Selection among crystals of space group Pmmm of a crystal with a prescribed volume per atom

It is asked which of 10 crystals of space group Pmmm has a volume per atom of 14.922 Å³, within 0.500 Å³. The volume per atom is calculated with r2SCAN in the unnamed plane-wave code for one candidate at a time. For all candidates the mean atomic mass is known in advance. The values are given in the following table.

```
candidate	mean atomic mass (u)
Cu3Pt	96
Al5Ru	39
ZnAlCuAs2	61
Ti8Si7Ge	41
ZnAlCuBi2	115
ZnAlCuSb2	80
ZrNbB4	38
Al5Ag	40
SiGeO4	27
AlCuPbAs2	90
```

Earlier results for crystals of space group Pmmm show that those with a higher mean atomic mass mostly have a larger volume per atom. This is used to guide the choice of candidates.

For the first candidate, ZrNbB4, the calculation gives 9.732 Å³. Since the value falls short of the target, a candidate with a higher mean atomic mass is chosen, namely ZnAlCuAs2 (61 u). The calculation yields 19.522 Å³. If the last two results are joined by a straight line, the target corresponds to a mean atomic mass of about 50 u. Among the remaining crystals, Ti8Si7Ge, at 41 u, lies nearest. It yields 14.550 Å³. With this, the crystal that was sought has been found.